### Selecting a crystal from crystals of space group R3m by its minimum optical phonon frequency

Which of 10 crystals of space group R3m has a minimum optical phonon frequency of 50.3 cm⁻¹, to within 4.0 cm⁻¹? To answer this, the minimum optical phonon frequency is calculated candidate by candidate with SevenNet-l3i5, using SevenNet 0.13.0. Earlier calculations provide the bulk modulus for every candidate, and these values are collected in the table below.

| candidate | bulk modulus (GPa) |
|---|---|
| CdPbSeS | 46.91 |
| HfMoSiC | 185.05 |
| TaNbW5Mo | 271.41 |
| Cs2TiI3Br3 | 7.43 |
| Hf2TaNb2C5 | 277.54 |
| GaIn3Sb2P2 | 41.54 |
| NbWC | 208.03 |
| TaVSiC | 190.16 |
| Ga5AsP4 | 69.07 |
| Hf7NbC4 | 137.18 |

For crystals of space group R3m, earlier results indicate that a higher bulk modulus mostly comes with a higher minimum optical phonon frequency, so the next candidate is picked accordingly. As the first candidate we take Hf2TaNb2C5. Its minimum optical phonon frequency comes out at 71.9 cm⁻¹. This is too high, so the next candidate should have a lower bulk modulus. We choose NbWC, whose bulk modulus is 208.03 GPa, and obtain 127.5 cm⁻¹. With NbWC the value moved in the wrong direction, so the bulk modulus alone does not decide the result. Nevertheless, the search is continued. To bring the value down toward the target, a crystal with a lower bulk modulus is chosen next: GaIn3Sb2P2, at 41.54 GPa, which gives 27.1 cm⁻¹. By a straight line through the last two results, the target lies near a bulk modulus of 80.01 GPa. Ga5AsP4 comes closest among the rest (69.07 GPa) and gives 48.5 cm⁻¹. The crystal therefore matches the target within the tolerance and is the one the search was looking for.